Which share of Ti replaced by Ge gives TiO2 (P6_222) a lattice parameter c of 6.22 Å, to within 0.02 Å? This is determined by calculations with PBEsol in Quantum ESPRESSO. Only the settings 0, 33.3, 66.7 and 100 % are available for runs.

The first run, at 33.3 %, gives 6.16 Å. The value is too low, and a single point gives no direction. A second run at 100 % gives 5.89 Å. The last step went in the wrong direction, so the next run is at 0 %, on the other side. It gives 6.26 Å. Result: no setting within tolerance. Best available is 0 % at 6.26 Å. The target of 6.22 Å falls between 0 % and 33.3 %, and a linear fit between them gives about 13 %.